# WMo (CsCl type): setting the maximum zone-centre phonon frequency without LO shift by biaxial strain in the (001) plane

The question is which biaxial strain in the (001) plane brings the maximum zone-centre phonon frequency without LO shift of WMo (CsCl type) to 179 cm⁻¹, within 1 cm⁻¹. Calculations with PBE in Quantum ESPRESSO answer it. Runs are possible only at -0.75, 0, +0.75 and +1.5 %.

Run one is at 0 %. It gives 183 cm⁻¹. The result lies above the target. With one point, the trend is unknown. The next run, at +0.75 %, gives 179 cm⁻¹. This is within the tolerance. The search ends.